## A target electron affinity among sheets that contain oxygen

This search looks for a crystal with an electron affinity of 4.773 eV, within 0.100 eV, among 11 sheets that contain oxygen. The electron affinity is calculated with r2SCAN+rVV10 in VASP, one candidate at a time. The structures used here come from a prior relaxation with PBE+D3(BJ). The following table lists the band gap of each candidate. These values come from earlier calculations.

| candidate | form | band gap (eV) |
|---|---|---|
| WMoO4 | 2 layers | 1.1 |
| Si2CO2 | 2 layers | 3.2 |
| SnO | 3 layers | 2.0 |
| MgPbO2 | 2 layers | 2.6 |
| PbO | 2 layers | 2.7 |
| Sb2Te2O | 2 layers | 0.5 |
| InClO | single layer | 3.2 |
| AlHO2 | single layer | 5.0 |
| As2O3 | 2 layers | 3.9 |
| BiIO | 3 layers | 1.9 |
| V2O5 | 2 layers | 1.8 |

In earlier results for sheets that contain oxygen, the band gap and the electron affinity mostly move in opposite directions. Candidates with a larger band gap are therefore expected to have a smaller electron affinity. This guides the choice.

1. The search starts with WMoO4. The result is 5.654 eV.
2. The value is too high. V2O5 is calculated next, because its band gap of 1.8 eV is larger. The result is 7.412 eV.
3. The result for V2O5 moved away from the target, against the rule of thumb. So the band gap is not all that counts. The search continues. Since the value is too high, the next crystal needs a larger band gap. As2O3 has a band gap of 3.9 eV. Its calculated value is 2.439 eV.
4. The last two results define a straight line in band gap. This line meets the target near 2.9 eV. PbO is nearest to that, at 2.7 eV, and gives 2.231 eV.
5. The rule of thumb fails for PbO, whose result moved away from the target. This shows that the band gap does not explain everything. The search proceeds. Since the value is too low, the next crystal needs a smaller band gap. BiIO has a band gap of 1.9 eV. Its calculated value is 4.741 eV.

The sought crystal has been found. No further candidates are checked.